## Screening crystals that contain zinc for a particular transverse speed of sound

One at a time, 9 crystals that contain zinc are examined with PBEsol in the unnamed code to find a crystal whose transverse speed of sound comes to 1.58 km/s, within 0.05 km/s.

The table below lists the candidates together with their mean nearest-neighbour distance, as obtained in earlier calculations.

```
candidate            mean nearest-neighbour distance (Å)
ZnCd3O4 (Pm-3m)                                     2.30
MgZn5Te3S3 (P31m)                                   2.42
ZnP4 (P2_1/c)                                       2.24
Zn3CdO4 (Pm-3m)                                     2.20
ZnNiPb2 (P-3m1)                                     2.63
MnZn3 (Cu3Au type)                                  2.64
ZnCu2PbSe2S2 (Fmm2)                                 2.35
ThLa3Zn2 (Fmm2)                                     3.01
ZnPdRuPb (P4mm)                                     2.70
```

Among crystals that contain zinc, previous calculations indicate that a larger mean nearest-neighbour distance usually goes with a lower transverse speed of sound. This trend informs which candidate to examine next. For Zn3CdO4, the first crystal examined, the result is 2.86 km/s. Too high, then. Moving to a larger mean nearest-neighbour distance leads to MnZn3 (2.64 Å), for which the calculation returns 2.75 km/s. The last result lies above the target, which points to a crystal with a larger mean nearest-neighbour distance. ThLa3Zn2, at 3.01 Å, produces 1.57 km/s. This crystal is therefore the one sought, and the search ends here.